### Strain along [11-20] under uniaxial stress required for a target mean nearest-neighbour distance in YHSe (P-6m2)

This section finds, by MACE-MPA-0+D3(BJ) calculations in MACE 0.3.16, the strain along [11-20] under uniaxial stress at which the mean nearest-neighbour distance of YHSe (P-6m2) comes within 0.0006 Å of 2.4445 Å. Calculations are available only at 0, +0.8, +1.6 and +2.4 %.

Starting at +2.4 %, the value obtained is 2.4357 Å.

The value from the first run, taken at the outermost setting, was too low. This left one side of the range open, and +1.6 % was tried next, with the result 2.4399 Å.

By a linear estimate from the two latest runs, the target lies at about +0.72 %. The run is made at +0.8 %, the nearest possible setting, and gives 2.4441 Å.

This is within the tolerance of the target, and the search ends.